### Search over pressure for the target mean nearest-neighbour distance of CsF (rock salt)

For CsF (rock salt), we vary the pressure and calculate the mean nearest-neighbour distance with PBEsol in Quantum ESPRESSO 7.5 until it meets 2.9247 Å, within 0.0060 Å. Only the settings 0, 1, 2 and 3 GPa are available for runs.

The search begins at 0 GPa, with a result of 2.9721 Å.

The value so far is too high. Since pressure usually brings the atoms closer together, the search moves to 1 GPa, which gives 2.9373 Å.

The direction is right, the step too small. A run further on, at 2 GPa, yields 2.9080 Å.

The search ends without a match. 1 GPa and 2 GPa are adjacent settings whose results enclose the target of 2.9247 Å, but neither lies within the tolerance. The best result comes from 1 GPa, which gives 2.9373 Å. Interpolating linearly, the target corresponds to about 1.4 GPa.